## Target shear modulus within crystals that contain gold

Calculations with MACE-MPA-0 in MACE, one candidate at a time, look for a shear modulus of 11.86 GPa within 0.90 GPa among 12 crystals that contain gold.

The volume per atom of the candidates, from earlier calculations:

| candidate | structure | volume per atom (Å³) |
|---|---|---|
| Ga2AgAuO4 | P-6m2 | 12.609 |
| CuAu3Sn4 | C2/m | 22.753 |
| In3CuAu2Sn6 | Cm | 26.273 |
| AuRhBi4 | I422 | 25.457 |
| In2AgAu2 | P-3m1 | 22.066 |
| InNiAuSn | P3m1 | 20.356 |
| Li2Mg4CoAu | R-3m | 16.921 |
| Cu5AuI6 | P3m1 | 29.150 |
| AgAuPb2 | Heusler | 24.598 |
| In2Au2SnSb | P-4m2 | 25.827 |
| In3Ni5AgAu7 | Amm2 | 16.548 |
| InAuSb2 | P3m1 | 32.861 |

For crystals that contain gold, earlier results link a larger volume per atom mostly to a lower shear modulus. The choice of candidates follows this. Candidate 1 is InAuSb2, with a shear modulus of 9.84 GPa. Since the result falls short, the next pick has a smaller volume per atom: Cu5AuI6 at 29.150 Å³, yielding 11.60 GPa. This crystal is the one looked for, and the search ends here.